## Tuning the density of CuCl2 (C2/m) by biaxial strain in the (001) plane

The question is at which biaxial strain in the (001) plane the density of CuCl2 (C2/m) reaches 3.505 g/cm³, within 0.007 g/cm³. We answer it with PBE+D3(BJ) calculations in VASP 6.6.1. For this question, the choice is limited to -3, -2, -1 and 0 %, since those are the only settings at which runs are possible.

At 0 %, the result is 3.456 g/cm³. The current value is too low, and stretching a crystal usually lowers its density. This points to −2 % as the next setting. The run gives 3.550 g/cm³.

A linear estimate from the last two runs puts the target near −1.0 %. We run at −1 %, the closest available setting, and get 3.502 g/cm³. This falls inside the tolerance, so no further runs are needed. In total the search took three runs.